The search concerned Ti2Ta3V2C7 (R-3m): at which biaxial strain in the (11-20) plane would its mean nearest-neighbour distance be 2.167 Å, within 0.002 Å? It was carried out with PET-MAD-S 1.6 in UPET. No settings other than -1.5, -0.75, 0, +0.75 and +1.5 % could be used for the runs.

The search began at 0 %, where the value came out at 2.160 Å.

So far the result had been too low. It is known that stretching a crystal usually moves its atoms apart. The search therefore moved to +1.5 %, and this gave 2.167 Å.

With this value inside the tolerance, the search was complete after two runs.